### Locating a crystal with a specified band gap among crystals that contain silver

Among 10 crystals that contain silver, we look for one whose band gap lies within 0.060 eV of 0.711 eV. The calculations use Quantum ESPRESSO 7.5 at the LDA level, one candidate at a time. Structural relaxation was carried out separately, using r2SCAN, before the properties were calculated. The candidates, with their known values of mean atomic mass, are as follows.

| candidate | mean atomic mass (u) |
|---|---|
| NbCoAgRh (Pmmm) | 90.7 |
| InCuAg2 (P3m1) | 98.5 |
| AgAu3 (Pmm2) | 174.7 |
| AgNO3 (R-3c) | 34.0 |
| TaAgN2 (R-3m) | 79.2 |
| GaCd2AgSe4 (I-42m) | 89.8 |
| GaCd2AgSe3S (Cm) | 83.9 |
| AgPt (R-3m) | 151.5 |
| ScAgTeS (I2_12_12_1) | 78.1 |
| La6Ag2SiGeS14 (P3) | 66.6 |

Earlier results for crystals that contain silver show that those with a higher mean atomic mass mostly have a smaller band gap, and this guides the choice of the next candidate. The calculation for AgNO3, the first candidate, yields a band gap of 1.549 eV. Too high. The next choice is GaCd2AgSe3S, whose mean atomic mass of 83.9 u is higher, and it yields 0.301 eV. A linear estimate from the last two results suggests a mean atomic mass of roughly 67.5 u. The nearest remaining candidate is La6Ag2SiGeS14, at 66.6 u, which yields 1.819 eV. A straight line through the last two results puts the target at a mean atomic mass of about 79.2 u. Of the remaining candidates, TaAgN2 comes closest (79.2 u), and it gives 0.721 eV. The value is close enough to 0.711 eV, so this is the crystal required.